Here the goal is a mean nearest-neighbour distance of 2.583 Å, to within 0.010 Å, and the candidates are 13 crystals that contain platinum. Using CHGNet 0.3.0 in the chgnet package, we calculate them one at a time. To guide the search, the mean atomic mass of each candidate is listed below:

| candidate | structure | mean atomic mass (u) |
|---|---|---|
| LiPt2 | cubic Laves | 132.37 |
| In3Pt2 | P-3m1 | 146.92 |
| Pt3Pb | Cu3Au type | 198.11 |
| PtRu3 | Cu3Au type | 124.57 |
| CoPt | P4/mmm | 127.01 |
| NiPt | C2/m | 126.89 |
| FePt3 | P4/mmm | 160.27 |
| Ni3Pt | Cu3Au type | 92.79 |
| LuPtBi | half-Heusler | 193.01 |
| Rb2PtC2 | P-3m1 | 78.01 |
| PtTe | NiAs type | 161.34 |
| ZrHfPdPtSi2 | Pmc2_1 | 104.56 |
| SrCa5Li3Pt3 | Cm | 74.51 |

For crystals that contain platinum, earlier results show that mean atomic mass and mean nearest-neighbour distance tend to rise together: a higher mean atomic mass mostly means a larger mean nearest-neighbour distance. We use this to pick the next candidate.

Our first calculation, for LuPtBi, gives 2.892 Å. The value lies above the target. A crystal with a lower mean atomic mass should help, so LiPt2 (132.37 u) is next, giving 2.786 Å. That is too high, so the next pick has a lower mean atomic mass: ZrHfPdPtSi2, at 104.56 u. It gives 2.578 Å. This crystal fits the target of 2.583 Å, and the search ends here.